### Finding the pressure that gives Rh (fcc) a chosen product of resistivity and mean free path

Our task is to find the pressure at which Rh (fcc) has a product of resistivity and mean free path of 3.12 ×10⁻¹⁶ Ω m², within 0.01 ×10⁻¹⁶ Ω m². Calculations with PBE, run in FLEUR, will answer it. Before these calculations, the structures were relaxed with a different method, PBEsol. Only the settings 0, 5, 10 and 15 GPa are open to calculation, and no values in between can be tried.

At 0 GPa, the starting point, the result is 3.21 ×10⁻¹⁶ Ω m². An extreme setting was used first, and it produced a value above what we want. The search can only go one way from there. The next run, with 10 GPa, gives 3.15 ×10⁻¹⁶ Ω m². By a straight-line estimate from the two latest runs, we need about 15.0 GPa. The closest setting is 15 GPa, which gives 3.12 ×10⁻¹⁶ Ω m². This is within the tolerance, and the search ends here after three runs.